At which share of Cd replaced by Zn does the density of Ga2Cd3GeO8 (Cm) reach 6.33 g/cm³, within 0.03 g/cm³? We answer this with PBE calculations in VASP 6.6.1. Runs can be performed at 0, 33.3, 66.7 and 100 %, but not at any intermediate setting.

The first calculation, at 33.3 %, yields 6.12 g/cm³. Too low so far. To see which way to move, we add a run at 100 %, giving 5.69 g/cm³. A linear estimate from the last two results points to about 1 %, so we run at 0 % and obtain 6.31 g/cm³. This lies within the tolerance, which completes the search.

The table below lists all runs described above, in the order in which they were made.

```
share replaced (%)  density (g/cm³)
33.3                           6.12
100                            5.69
0                              6.31
```